Selecting from crystals that contain chlorine by volume per atom

Among 16 crystals that contain chlorine, we seek a volume per atom of 36.4 Å³, allowing a deviation of 0.8 Å³. Calculations with LDA in the unnamed code proceed one candidate at a time.

The table below gives the known mean atomic mass of each candidate.

| candidate | structure | mean atomic mass (u) |
|---|---|---|
| Cs2Pb2I2BrCl3 | Pmmm | 112.03 |
| Pb4ICl7 | Pm | 100.32 |
| Ba4I5Cl3 | Pm | 107.51 |
| Cs2Pb2Br3Cl3 | Pmmm | 102.63 |
| Cu2BrCl | R-3m | 60.61 |
| PbBiClO2 | Cmcm | 96.73 |
| Au2BrCl | R-3m | 127.32 |
| Sr2Cu3Cl2O4 | I4/mmm | 45.52 |
| Cs2TiBrCl5 | I4mm | 63.43 |
| Cs2TiIBrCl4 | I4mm | 73.59 |
| Ca2Cu3Cl2O4 | I4/mmm | 36.88 |
| Ba4I7Cl | Pm | 122.76 |
| Ba2Cu3Cl2O4 | I4/mmm | 54.56 |
| Ba4ICl7 | Pm | 77.03 |
| Rb2TeBrCl5 | I4mm | 61.74 |
| Na3ClO | Pm-3m | 24.08 |

Earlier results for crystals that contain chlorine show that those with a higher mean atomic mass mostly have a larger volume per atom. This guides the choice of candidates. A first calculation, for Cs2TiIBrCl4, returns 29.2 Å³. We are below the target and move to Cs2Pb2Br3Cl3, whose mean atomic mass of 102.63 u is higher. This gives 36.1 Å³. With this crystal the search reaches its goal. It takes two runs in all.